Which strain along [0001] under uniaxial stress gives Al2GaInO6 (R3) a transverse strain of 0.173 %? We accept results within 0.030 %. The calculations use SevenNet 0.13.0 with SevenNet-l3i5. We can only run the calculation at -1.6, -0.8, +0.8 and +1.6 %. No other settings are available.

Our first calculation is at -1.6 %. It yields 0.348 %. The last run gives a value that is too high. The next setting follows from the fact that a crystal that is stretched in one direction usually shrinks across it. It is +0.8 %, and it gives -0.165 %. Fit a straight line to the last two points. It predicts the target at about -0.78 %. So we try -0.8 %, which gives 0.171 %. It is within the tolerance. So three runs were enough to reach the target.